The task here is to find the pressure at which the band gap of Al2O3 (R-3c) comes to 6.51 eV, within 0.03 eV. We answer it by calculation with PBEsol in VASP. We are restricted to the settings 0, 5, 10 and 15 GPa, since these are the only ones for which calculations can be run.

The first run, at 0 GPa, gives 6.03 eV. The first run used a setting at one end of the available range, and its value came out too low. Only the settings on one side of it therefore remain, and the next is 10 GPa, which gives 6.50 eV. The target of 6.51 eV is thus met within the tolerance, and the search ends.